**Search among crystals of three elements for a specified linear thermal expansion coefficient at 300 K**

The aim of this search is to identify, among 15 crystals of three elements, one whose linear thermal expansion coefficient at 300 K equals 21.5 ×10⁻⁶/K to within 0.8 ×10⁻⁶/K. Each candidate was calculated individually with UPET 0.3.1 at the PET-OMAD-S level. The following table lists, for each candidate, the bulk modulus established in earlier calculations.

| candidate | structure | bulk modulus (GPa) |
|---|---|---|
| CdPb3Te4 | R-3m | 42.6 |
| B2PN | P3m1 | 213.6 |
| Sc2AlNi3 | P-3m1 | 124.4 |
| LiInSi | half-Heusler | 50.6 |
| La2SeO2 | P-3m1 | 73.3 |
| Li2InAg | F-43m | 48.9 |
| Y3GaN4 | P-4m2 | 120.6 |
| Y2ZnHg | Heusler | 65.4 |
| BaCaS2 | P4/mmm | 51.0 |
| GaInAs2 | P-4m2 | 57.9 |
| Sc4SbP3 | Pm-3m | 93.7 |
| Zn4Te3O | P-43m | 62.4 |
| Al3P2N | Cmc2_1 | 110.3 |
| AlCuO2 | P6_3/mmc | 179.8 |
| TaNbMo2 | P4/mmm | 208.3 |

Among crystals of three elements, a higher bulk modulus has in earlier results mostly gone with a smaller linear thermal expansion coefficient at 300 K. The selection of candidates was guided accordingly. The first candidate is Al3P2N, for which the linear thermal expansion coefficient at 300 K comes out at 3.4 ×10⁻⁶/K. Being below the target, this result points to a lower bulk modulus. CdPb3Te4, with 42.6 GPa, was therefore calculated next and gives 22.3 ×10⁻⁶/K. This is the crystal sought, identified after two runs.